The question addressed here is at which pressure the volume per atom of TiSi2O6 (C222) comes to 14.79 Å³, allowing a deviation of 0.04 Å³. Calculations with rigid-ion Morse, run in LAMMPS, are used to answer it. The settings available for runs are 0, 2, 4 and 6 GPa, and each run uses exactly one of them.

The first run, at 4 GPa, gives 15.02 Å³. The value so far was too high, and since pressure lowers the volume per atom, the search moved to 6 GPa, which gave 14.79 Å³. With this the search was complete, since the result is within the tolerance.